Among 9 germanium-doped crystals that contain nitrogen, the aim is one with a substitution energy of 7.14 eV, give or take 0.20 eV. The substitution energy is calculated with PBEsol in VASP for one candidate after another. Each candidate's change in volume per atom has been calculated before, and the values are listed below.

| candidate | crystal structure | defect | change in volume (%) |
|---|---|---|---|
| ScAl2InN4 | R3m | Ge-doped, cell of 32 atoms | −1.4 |
| AlIn2N3 | P3m1 | Ge-doped, cell of 36 atoms | 1.1 |
| SiN2 | Pa-3 | Ge-doped, cell of 24 atoms | 2.0 |
| Zr2InN | P6_3/mmc | Ge-doped, cell of 32 atoms | −1.1 |
| Sc2Al3InN6 | P31m | Ge-doped, cell of 36 atoms | 4.4 |
| AlGa5N6 | P3m1 | Ge-doped, cell of 48 atoms | 3.4 |
| GaN | zinc blende | Ge-doped, cell of 32 atoms | 1.0 |
| Hf3N4 | I-43d | Ge-doped, cell of 28 atoms | 4.7 |
| InAlN2 | I-42d | Ge-doped, +1.2% biaxial strain in the (001) plane, cell of 32 atoms | −0.7 |

Guided by earlier results for germanium-doped crystals that contain nitrogen, the search relies on the finding that those with a larger change in volume per atom mostly show a higher substitution energy. The search starts with Ge-doped ScAl2InN4, which gives 0.66 eV. Since the value is below the target, Ge-doped Hf3N4 follows, its change in volume per atom of 4.7 % being larger. It returns 7.07 eV. This is the crystal the search was looking for, found after two runs.